The question is which of 8 crystals that contain niobium reaches a formation energy of -0.33 eV/atom, with a tolerance of 0.05 eV/atom. Candidates are calculated individually with PBE in Quantum ESPRESSO. The mean nearest-neighbour distance of each candidate is known from earlier calculations and is listed below.

| candidate | mean nearest-neighbour distance (Å) |
|---|---|
| NbN (P6_3/mmc) | 2.22 |
| NbCu (R-3m) | 2.75 |
| Nb2AlCo (F-43m) | 2.72 |
| NbMo (P4/mmm) | 2.78 |
| HfTaNb4N6 (P3m1) | 2.21 |
| NbSiAs (P4/nmm) | 2.62 |
| TiNbO4 (P2_1/c) | 2.00 |
| NbMnN (I4_1md) | 2.08 |

In earlier results for crystals that contain niobium, the mean nearest-neighbour distance and the formation energy mostly rise together: a larger mean nearest-neighbour distance comes with a higher formation energy. This is used to select candidates.

For the first candidate, NbCu, the formation energy comes out as 0.24 eV/atom.

To bring the value down, NbSiAs is calculated next, with a smaller mean nearest-neighbour distance of 2.62 Å. It yields -0.61 eV/atom.

Fitting a straight line to the last two points gives a target mean nearest-neighbour distance near 2.66 Å. Nb2AlCo, with 2.72 Å, is the nearest candidate left and gives 0.04 eV/atom.

Result of the search: no match. To meet the target of -0.33 eV/atom, the wanted crystal should have a mean nearest-neighbour distance between 2.62 Å and 2.72 Å, judging from the computed values and the rule used to choose candidates. No untried candidate lies in this range. The best result was -0.61 eV/atom, for NbSiAs.